The task is to find, among 8 crystals that contain fluorine, one with a lattice thermal conductivity at 300 K of 6.6 W/(m K) ± 0.6 W/(m K). The candidates are calculated one after another with PET-MAD-S 1.6+D3(BJ) in UPET. For all candidates the mean atomic mass is known in advance:

| candidate | structure | mean atomic mass (u) |
|---|---|---|
| KMgF3 | cubic perovskite | 24.1 |
| SrF2 | fluorite | 41.9 |
| CsMgF3 | cubic perovskite | 42.8 |
| AlF3 | R-3c | 21.0 |
| RbMgF3 | cubic perovskite | 33.4 |
| LiF | rock salt | 13.0 |
| NaF | rock salt | 21.0 |
| BaF2 | fluorite | 58.4 |

For crystals that contain fluorine, earlier results suggest that a higher mean atomic mass usually comes with a lower lattice thermal conductivity at 300 K, so the choice follows that trend. The calculation for CsMgF3, the first candidate, gives a lattice thermal conductivity at 300 K of 4.4 W/(m K). This is too low, so a crystal with a lower mean atomic mass is taken next: RbMgF3, with 33.4 u. It gives 6.3 W/(m K). Its result lies within the tolerance, so this is the crystal that was looked for.